### The ionisation energy of sheets that contain chlorine: a screening for a target value

Out of 12 sheets that contain chlorine, one is sought whose ionisation energy equals 7.93 eV within 0.10 eV. The ionisation energy is computed candidate by candidate with PBE+D3(BJ) in GPAW.

The starting point is the band gap of each candidate, taken from earlier calculations. The table lists them.

```
candidate                      form  band gap (eV)
YScCl6                 single layer            4.2
CdCl2       turned 180°, Cl over Cd            3.8
MnPbI2Cl2              single layer            1.9
TiRhCl6                    2 layers            0.2
CdBiClO2                   2 layers            3.0
Li2ReCl6               single layer            1.2
MgZnCl4                    3 layers            4.5
YCl3                   single layer            5.0
ZnCd2Cl6                   2 layers            3.9
Al2PCl                     2 layers            0.7
NaNbCl6                single layer            2.3
Bi4AsTe4Cl             single layer            0.3
```

The choice among candidates rests on a trend seen earlier for sheets that contain chlorine. There, a higher ionisation energy mostly accompanies a larger band gap. YScCl6 is calculated first. The result is 8.23 eV. Since the result is too high, a candidate with a smaller band gap is chosen. ZnCd2Cl6 has a band gap of 3.9 eV and gives 7.90 eV. This is the crystal that was looked for. No further candidate needs to be examined.